We look for the crystal among 10 films with (100) faces that contain arsenic whose ionisation energy is 4.84 eV, within 0.03 eV, and calculate the ionisation energy of one candidate at a time with PBEsol in VASP.

Earlier calculations supply the band gap for all candidates, and the table below lists them.

| candidate | crystal structure | film | band gap (eV) |
|---|---|---|---|
| AlGa2SbAs2(100) | I-4m2 | 8.2 Å | 0.659 |
| Al2InAs3(100) | I-4m2 | 8.2 Å | 0.966 |
| GaIn2AsP2(100) | Imm2 | 8.2 Å | 1.107 |
| AlGa4As4P(100) | I-4m2 | 4.0 Å | 1.499 |
| Al3As2P(100) | I-4m2 | 7.9 Å | 1.076 |
| In3As2N(100) | I-4m2 | 4.1 Å | 0.215 |
| Ga3In2As5(100) | I-4m2 | 8.2 Å | 0.856 |
| Al5As3P2(100) | I-4m2 | 4.0 Å | 1.902 |
| Ga3In2As4P(100) | I-4m2 | 8.2 Å | 0.932 |
| Al4InAs2P3(100) | Imm2 | 6.0 Å | 0.201 |

The choice follows a trend from earlier results for films with (100) faces that contain arsenic: those with a larger band gap mostly have a higher ionisation energy.

The search starts with In3As2N(100), whose ionisation energy comes out at 4.65 eV. The result falls short of the target. We turn to a crystal with a larger band gap, AlGa2SbAs2(100) with 0.659 eV, and obtain 4.77 eV. The last two results, joined by a straight line, reach the target at a band gap of about 0.918 eV. Next comes Ga3In2As4P(100), the closest left at 0.932 eV, which gives 4.92 eV. A linear estimate calls for a band gap of about 0.786 eV. The nearest candidate still untried is Ga3In2As5(100), at 0.856 eV, and its result is 4.86 eV. This crystal is the one the search looks for, so the search ends.